The task is to find the biaxial strain in the (0001) plane at which Cr2AlC (P6_3/mmc) has a mean nearest-neighbour distance of 2.137 Å, to within 0.001 Å. Each run uses LAK in VASP 6.6.1. Runs can only be done at -2.25, -1.5, -0.75 and 0 %. Nothing in between is available.

Starting at 0 %, the calculation returns 2.141 Å. The value so far is too high. Since stretching a crystal usually moves its atoms apart, the next run moves to −0.75 %, which gives 2.136 Å. This lies within the tolerance, and the search ends.